Selecting among films with (010) faces by electron affinity

Which of 9 films with (010) faces reaches an electron affinity of 5.849 eV, within 0.060 eV? Candidates are calculated one after another with PBE in GPAW 26.7.0. The calculations used structures previously relaxed with r2SCAN. The candidates and their band gaps, from earlier calculations:

```
candidate,crystal structure,film,band gap (eV)
Al2GaAs3(010),Imm2,6.1 Å,0.402
SiGe3(010),Imm2,"13.1 Å, H-capped",0.434
GaAlSb2(010),Pmc2_1,7.5 Å,0.827
Au2O3(010),Fdd2,6.4 Å,0.194
Si2Ge(010),Imm2,"11.7 Å, H-capped",1.039
InAlN2(010),Pna2_1,10.0 Å,1.265
AlAgO2(010),Pna2_1,6.9 Å,0.948
AlGaIn2P4(010),Cm,6.1 Å,0.681
CaC2(010),C2/c,4.1 Å,3.380
```

Earlier results for films with (010) faces show that those with a larger band gap mostly have a smaller electron affinity. This guides the choice of the next candidate.

First run: AlAgO2(010), giving 4.856 eV. The value is too low. Au2O3(010), whose band gap is smaller at 0.194 eV, gives 5.821 eV. With this result inside the tolerance, this crystal is the answer. The search ends.